The question for this part of the work was at what strain along [0001] under uniaxial stress the mean nearest-neighbour distance of MoN (P6_3mc) comes to 2.1407 Å, within 0.0008 Å. We answered it with PBEsol calculations in VASP. Our runs are restricted to -3, -1.5, 0, +1.5 and +3 %, which means any answer must come from among these points.

The first run, at -3 %, gave 2.1195 Å. Since stretching a crystal usually moves its atoms apart, and the value found so far was too low, the search shifted to -1.5 %, where the result was 2.1256 Å. The direction was right but the step was too small, so the following run went further, to 0 %, where we found 2.1325 Å. Drawing a straight line through the two most recent results puts the target near +1.8 %. We therefore chose +1.5 %, which is as close as the settings allow, and found 2.1388 Å. The value moved toward the target but did not reach it, so we pushed on to +3 % and obtained 2.1429 Å. The search ended without a setting that meets the tolerance. The target of 2.1407 Å lies between the results for the neighbouring settings +1.5 % and +3 %, but neither comes close enough, and the nearer of the two is +1.5 % with 2.1388 Å. A straight line between the two results reaches the target at about +2.2 %.